The task is to find the strain along [010] under uniaxial stress that puts the volume per atom of SnPbTeS (C2/m) at 29.598 Å³, with a tolerance of 0.010 Å³. We calculate with PET-MAD-S 1.6, using UPET. The available settings are -1, -0.5, 0, +0.5 and +1 %. There are no runs at any other setting.

First run, at 0 %: 29.643 Å³.

Current value: too high. The physics says that stretching a crystal usually gives it more volume, so the next setting is -0.5 %, and it yields 29.592 Å³. That is within the tolerance, so the search stops here.